Searching crystals of space group P-3m1 for a given density

This page records a search among 12 crystals of space group P-3m1 for a density of 6.68 g/cm³ (tolerance 0.30 g/cm³). Each candidate was calculated individually with PBEsol as implemented in VASP.

The mean atomic mass is available for all candidates and is tabulated here.

| candidate | mean atomic mass (u) |
|---|---|
| Na2MnO2 | 26.58 |
| CrFeSe2 | 66.45 |
| Fe2Pd | 72.70 |
| K2IrF6 | 42.71 |
| Li2AuCl3 | 52.87 |
| Ta4V6GaSi | 93.94 |
| MgBe2N2 | 14.07 |
| BaLi2S2 | 43.07 |
| Al3Ni2Rh | 50.21 |
| Hf2SeN2 | 92.79 |
| Ag8O3F | 77.50 |
| LaYO3 | 55.16 |

In earlier results for crystals of space group P-3m1, crystals with a higher mean atomic mass have mostly shown a higher density. This observation is used to choose among the candidates. For LaYO3, the first candidate, the calculated density is 6.27 g/cm³. As the result falls short of the target, the search moves to a higher mean atomic mass. The next candidate, CrFeSe2 (66.45 u), yields 6.85 g/cm³. This crystal meets the target within the tolerance and is the one sought.